## Screening crystals that contain zinc for a given entropy at 298 K

We search 13 crystals that contain zinc for an entropy at 298 K of 41.66 J/(K·mol of atoms), within 0.80 J/(K·mol of atoms). Each candidate is calculated in turn with PBEsol in VASP. For all candidates, the mean atomic mass is known in advance. It is given below.

```
candidate	structure	mean atomic mass (u)
Zn4TeSe3	P-43m	78
MgZn2Se3	I-4m2	65
MgZnBeTe3	P3m1	80
ZnCdSe2	R3m	84
ZrZnAg2	Heusler	93
YZnPb	half-Heusler	120
HfZnCu2	Heusler	93
ZrZnCu2	Heusler	71
ZnBeS2	P3m1	35
TiZnCu2	Heusler	60
CaZnC2O6	R-3	23
Li2MgZnAs2	P-4m2	42
ZnCdSeS	R3m	72
```

The choice follows a trend seen in earlier results for crystals that contain zinc. Those with a higher mean atomic mass mostly have a higher entropy at 298 K.

The search begins with MgZn2Se3, which gives an entropy at 298 K of 35.36 J/(K·mol of atoms). Too low. The next candidate should have a higher mean atomic mass. ZnCdSe2, at 84 u, gives 39.69 J/(K·mol of atoms). This lies below the target. We therefore try ZrZnAg2, whose mean atomic mass is higher, at 93 u. Its result is 41.97 J/(K·mol of atoms). This is the crystal that was sought.